The number of layers giving PtTeSe (P3m1) an energy above the bulk of 0.811 J/m² (within 0.006 J/m²) is sought. Each run uses PBE+D3(BJ) in the unnamed code. Runs are available only at 1, 2, 3 and 4 layers.

First run at 4 layers gives 0.930 J/m². Result of the first run is above the target. That run already sat at the limit of the range, so the search can only move one way. 2 layers gives 0.895 J/m². Continue further, to 1 layer: 0.814 J/m². That meets the tolerance. No further runs needed.